At which biaxial strain in the (0001) plane does Ge7Sn3 (R3m) have a mean nearest-neighbour distance of 2.550 Å, within 0.001 Å? To be answered by GFN1-xTB calculations in tblite. Runs are available only at 0, +0.75, +1.5 and +2.25 %.

At +0.75 %: 2.543 Å. +1.5 % was chosen next because stretching a crystal usually moves its atoms apart and the value so far is too low. It gives 2.547 Å. From a linear fit to the last two runs, target near +2.06 %. Closest setting +2.25 % gives 2.551 Å. The result is close enough to 2.550 Å. Search ends.